A crystal with a Young's modulus of 62.1 GPa, to within 4.0 GPa, is to be found among 11 crystals that contain copper. Each candidate is calculated in turn with MACE-MPA-0+D3(BJ) in MACE. Values of the mean nearest-neighbour distance from earlier calculations are given below for all candidates.

| candidate | mean nearest-neighbour distance (Å) |
|---|---|
| Cu3AgO2 (R-3m) | 1.889 |
| ScIn2Cu3O6 (C2/m) | 1.928 |
| CuAgSe (Cmcm) | 2.448 |
| CdCu2GeTe4 (I-4) | 2.597 |
| AlGaCu2O4 (P-3m1) | 1.887 |
| CuAgS (Cmcm) | 2.314 |
| VCu3Se3S (R3m) | 2.291 |
| GaInCu2O4 (P2/m) | 1.908 |
| VCu3SeS3 (R3m) | 2.257 |
| La2YCu3O6 (C2/m) | 1.955 |
| GaTlCu2S4 (I-4) | 2.318 |

In the earlier results for crystals that contain copper, the Young's modulus was mostly lower for crystals whose mean nearest-neighbour distance is larger. This trend guided the order in which candidates were examined.

1. CdCu2GeTe4 is calculated first. A Young's modulus of 37.9 GPa is obtained.
2. Since the value is too low, a candidate with a smaller mean nearest-neighbour distance is chosen. CuAgSe (2.448 Å) gives 43.7 GPa.
3. The straight line through the two latest results indicates a mean nearest-neighbour distance of about 1.975 Å. Among those left, La2YCu3O6, at 1.955 Å, is nearest. It yields 88.8 GPa.
4. A straight line through the last two results puts the target at a mean nearest-neighbour distance of about 2.247 Å. Of the remaining candidates, VCu3SeS3 comes closest with 2.257 Å, and it gives 75.9 GPa.
5. The last value lies above the target. Moving to a larger mean nearest-neighbour distance, GaTlCu2S4 (2.318 Å) is calculated, and 62.6 GPa is obtained.

The target of 62.1 GPa is matched within the tolerance by this crystal, and the search was closed after five runs.